Question: which biaxial strain in the (0001) plane gives Ga2TeSe (R3m) a mean nearest-neighbour distance of 2.4723 Å, to within 0.0010 Å? Runs with SIESTA at the LDA level settle it. We can run at -2, -1, 0, +1 and +2 % and at no other setting.

The first run, at −1 %, gives 2.4778 Å.
With the value too high and given that stretching a crystal usually moves its atoms apart, the search continues at −2 %: 2.4719 Å.
That is within tolerance, so no further run is needed. The search took two runs.
An interpolated setting of about −1.93 % would give exactly 2.4723 Å.